The aim is to find, among 13 crystals that contain hafnium, one with a bulk modulus of 155.4 GPa to within 6.0 GPa. I compute the bulk modulus for one candidate at a time using PET-OMAD-S in UPET. The formation energy of each candidate is known from earlier calculations and is listed in the table below.

```
candidate     structure  formation energy (eV/atom)
Hf2GeN4              Pm                       -1.07
Zr2HfWC4             Cm                       -0.76
HfRuSi             Pnma                       -0.94
Hf2Ti5N7           Immm                       -1.93
HfTa3B8          P6/mmm                       -0.81
HfTi2B6            R-3m                       -1.08
ZrHfTiN3           Imm2                       -1.93
Hf3Sn3N8            P-6                       -0.68
HfTi2MoSi8           Pm                       -0.57
HfBe5            P6/mmm                       -0.23
HfTaN              P31m                       -1.26
HfSi2Ge2SnN8         P1                       -0.56
Hf3TiCN3           P4mm                       -1.72
```

Since earlier results for crystals that contain hafnium mostly pair a higher formation energy with a lower bulk modulus, I use the formation energy to pick which candidate to try. I begin with Hf3TiCN3 and find a bulk modulus of 248.4 GPa. The result exceeds the target. I therefore choose Zr2HfWC4, whose formation energy is higher at -0.76 eV/atom, and obtain 250.6 GPa. Against expectation, Zr2HfWC4 moves the result away from the target. The formation energy clearly does not tell the whole story. Since the value is too high, the next candidate should have a higher formation energy. I take HfSi2Ge2SnN8 (-0.56 eV/atom), which yields 156.2 GPa. This crystal matches the target of 155.4 GPa within the tolerance, so it is the one I was looking for. The search took three runs.